Aim: among 12 crystals with the spinel structure that contain selenium, find one with a formation energy of -0.4297 eV/atom, within 0.0500 eV/atom. Candidates are calculated one by one with PBEsol in GPAW 26.7.0. Earlier calculations give the following volume per atom for the candidates.

| candidate | volume per atom (Å³) |
|---|---|
| Y2MgSe4 | 27.384 |
| Al2CuSe4 | 20.239 |
| Cr2CuSe4 | 19.113 |
| V2CuSe4 | 19.412 |
| Mn2ZnSe4 | 20.294 |
| ZnIn2Se4 | 24.441 |
| MgAl2Se4 | 22.110 |
| ZnCr2Se4 | 20.160 |
| Y2CdSe4 | 27.890 |
| CaMn2Se4 | 24.159 |
| Y2ZnSe4 | 26.071 |
| CaY2Se4 | 29.802 |

Among crystals with the spinel structure that contain selenium, those with a larger volume per atom have mostly had a lower formation energy in earlier results. The choice follows this trend.

First candidate: Y2MgSe4, with a formation energy of -1.7024 eV/atom.

Being below the target, this result points to a crystal with a smaller volume per atom. Cr2CuSe4, whose volume per atom is 19.113 Å³, gives -0.4547 eV/atom.

This crystal is the one sought. Search complete.